The target is a mean nearest-neighbour distance of 2.809 Å for CsLuBr2Cl2 (R3m), within 0.002 Å. The setting to vary is the pressure. Each run uses PBEsol in GPAW. The available settings are 0, 0.5, 1, 1.5 and 2 GPa, and no others.

At 0 GPa, the first run gives 2.838 Å. The value so far is too high. We know that pressure usually brings the atoms closer together. So the next setting is 0.5 GPa. It gives 2.828 Å. Draw a straight line through the last two results. It meets the target near 1.45 GPa. So the next run is at 1.5 GPa, which gives 2.808 Å. 2.808 Å at 1.5 GPa meets the target. Done after three runs.